Calculations with PBE in SIESTA were used to find which of 8 crystals that contain gallium has a formation energy of -1.17 eV/atom, within 0.04 eV/atom. We calculated one candidate at a time.

Earlier calculations provide the volume per atom for every candidate. These values are given in the following table.

```
candidate          volume per atom (Å³)
GaAuO2 (P6_3/mmc)                 12.67
LaGa2 (P6/mmm)                    24.30
GaPb (CsCl type)                  26.70
Ga2AsN (P3m1)                     17.77
Li3AlGaInO6 (Cm)                   9.83
Al3Ga3P5N (Cm)                    19.42
Al3GaSb3P (Cm)                    27.92
Ga4As3P (I-42m)                   23.41
```

Earlier results for crystals that contain gallium show that those with a larger volume per atom mostly have a higher formation energy. This trend guides the choice of candidates.

GaPb was calculated first and gave a formation energy of 0.07 eV/atom. Since the value was above the target, we chose a crystal with a smaller volume per atom. The choice was Ga2AsN, at 17.77 Å³, which gave -0.12 eV/atom. To lower the result, the next candidate needed a smaller volume per atom. Li3AlGaInO6, with 9.83 Å³, gave -2.13 eV/atom. A linear estimate based on the last two results points to a volume per atom of about 13.62 Å³. The next candidate was therefore GaAuO2, at 12.67 Å³, which gave -1.14 eV/atom. It is therefore the crystal that was looked for. The search required four runs.